### Searching crystals that contain palladium for a wanted degree of spin polarisation near the Fermi level

In this exercise, the degree of spin polarisation near the Fermi level of 8 crystals that contain palladium is calculated one at a time with SCAN in VASP until one comes within 2.0 % of 23.6 %.

The following table gives the mean atomic mass, which is known in advance for all candidates:

| candidate | structure | mean atomic mass (u) |
|---|---|---|
| Fe2CoNi4Pd | Pmmm | 64 |
| Co3Pd | P-6m2 | 71 |
| MnPd | CsCl type | 81 |
| Li2MgMnPd4 | R-3m | 65 |
| Co2Pd | CdI2 type | 75 |
| FePd3 | Cu3Au type | 94 |
| VPd3 | Cu3Au type | 93 |
| Ni2Pd | CdI2 type | 75 |

For crystals that contain palladium, the mean atomic mass and the degree of spin polarisation near the Fermi level mostly rise together in earlier results, with a higher mean atomic mass going with a higher degree of spin polarisation near the Fermi level. The choice below follows this.

First, VPd3 is calculated, giving 82.6 %.

That is too high, so the next candidate should have a lower mean atomic mass: Li2MgMnPd4, with 65 u. It gives 0.7 %.

Too low. A higher mean atomic mass is needed, so Ni2Pd (75 u) is next, giving 72.3 %.

Next, a linear estimate from the last two results gives a mean atomic mass of about 68 u, so Co3Pd (71 u) is calculated. It gives 61.8 %.

No untried candidate has a mean atomic mass between 65 u and 71 u, which is where the results so far and the search rule place the wanted crystal. With that, the search is over after four runs. The nearest value came from Li2MgMnPd4: 0.7 %.